Which biaxial strain in the (0001) plane brings the mean nearest-neighbour distance of Zn7Te5Se2 (R3m) to a set value

The question is which biaxial strain in the (0001) plane gives Zn7Te5Se2 (R3m) a mean nearest-neighbour distance of 2.5455 Å, to within 0.0010 Å, and it is answered by Stillinger-Weber calculations in LAMMPS 22 Jul 2025. Here the available settings are -2.4, -1.6, -0.8 and 0 %, and results exist for no others.

At 0 %, the first run gives a value of 2.5586 Å.

The result up to now is too high. It is known that stretching a crystal usually moves its atoms apart, so the setting should be changed in that sense, and we therefore try −0.8 %, obtaining 2.5515 Å.

Drawing a straight line through the last two results, we expect the target near −1.48 %. We therefore run at −1.6 %, the closest available setting, and obtain 2.5450 Å.

This meets the target of 2.5455 Å within the tolerance, which ends the search.